The question is which pressure brings the minimum direct gap of TiSnS4 (P-3m1) to 0.80 eV, within 0.01 eV. It is answered with TASK in GPAW. Before these calculations, all structures had been relaxed with PBE+D3(BJ). Values are available at 0, 1, 2 and 3 GPa. Other settings have no entries.

The search begins at 0 GPa, with a result of 0.91 eV. The first run used a setting at one end of the range. Its result was too high. Only settings on one side are left. The next run uses 2 GPa and gives 0.71 eV. By a straight line through the last two points, the target lies at about 1.1 GPa. Nearest setting: 1 GPa. Result: 0.80 eV. This meets the target of 0.80 eV. The setting is 1 GPa, with 0.80 eV. The search took three runs.